Target minimum optical phonon frequency in crystals of space group P3m1

The question is which of 11 crystals of space group P3m1 has a minimum optical phonon frequency of 70.6 cm⁻¹, within 4.0 cm⁻¹. The minimum optical phonon frequency is calculated with SevenNet-l3i5+D3(BJ) in SevenNet 0.13.0, one candidate after the other.

The table lists the mean atomic mass of each candidate. These values are already known.

| candidate | mean atomic mass (u) |
|---|---|
| MgCd3Te2Se2 | 97 |
| Mo4SeS7 | 57 |
| CaLiGaAs2 | 53 |
| Pb2I3Br | 146 |
| LaScO3 | 46 |
| ScAl3N4 | 23 |
| Ge2SeS3 | 53 |
| HfSnSe2S2 | 87 |
| Al2Ga6TeSe7 | 72 |
| GaInSb2 | 107 |
| GaAlP2 | 40 |

The choice follows a trend seen in earlier results for crystals of space group P3m1. When the mean atomic mass is higher, the minimum optical phonon frequency is mostly lower. We start with ScAl3N4. It gives 113.0 cm⁻¹. Above the target, so we move to a higher mean atomic mass. CaLiGaAs2 has 53 u and gives 71.3 cm⁻¹. This is the one that was looked for. The search stops after two runs.